## Which of the crystals that contain magnesium had the minimum direct gap we wanted

Among 14 crystals that contain magnesium, we looked for a crystal whose minimum direct gap came to 4.9 eV, to within 0.2 eV, running revTPSS in VASP 6.6.1 for one candidate at a time. Before any of this, the crystal structures had been relaxed with PBE.

The mean atomic mass of every candidate was already known and was listed as follows.

| candidate | structure | mean atomic mass (u) |
|---|---|---|
| MgZnW2O8 | P2 | 49 |
| MgZn5O6 | R3 | 37 |
| Mg3ZnO4 | P3m1 | 25 |
| MgZnO2 | C2/m | 30 |
| Ba2Li2Mg2O5 | P-3m1 | 38 |
| RbLaMgMoO6 | F-43m | 44 |
| CaMgSi2O6 | C2/c | 22 |
| BaMgTi2O6 | Pmm2 | 35 |
| Mg2Zn3Se2S3 | R3m | 50 |
| Li2Mg2Pb2O5 | P-3m1 | 51 |
| MgCO3 | Pnma | 17 |
| MgZnO2 | R-3m | 30 |
| KLaMgMoO6 | F-43m | 39 |
| MgZnO2 | Pmmn | 30 |

For crystals that contain magnesium, earlier results suggested that when the mean atomic mass was higher, the minimum direct gap was mostly smaller. That steered the choice.

First up was MgZnO2 (R-3m). Its minimum direct gap was 2.7 eV.

The value was too low. Next came MgCO3, a crystal with a lower mean atomic mass (17 u), and it gave 4.9 eV.

MgCO3 came out at 4.9 eV, which met the target of 4.9 eV. It had taken two runs.